## A search over share of Ta replaced by Nb for the wanted lattice parameter c of TaNO (C2/m)

The goal is a lattice parameter c of 6.7369 Å for TaNO (C2/m), within 0.0020 Å. We look for the share of Ta replaced by Nb that gives it. The runs use r2SCAN in VASP. Nothing between the listed points is computed. The available settings are 0, 25, 75 and 100 %.

We start at 0 %. The result is 6.7319 Å. At the extreme setting used first, the computed value is too low. The remaining settings lie on a single side, and 75 % is taken next. It gives 6.7633 Å. We have bracketed it. The target falls between 0 % and 75 %. The next run is at 25 %, giving 6.7408 Å. We have bracketed 6.7369 Å between 0 % and 25 %. There is no setting between these two. Neither result is close enough. The best we have is 25 %, at 6.7408 Å. Interpolating linearly, the target would sit at about 14 %.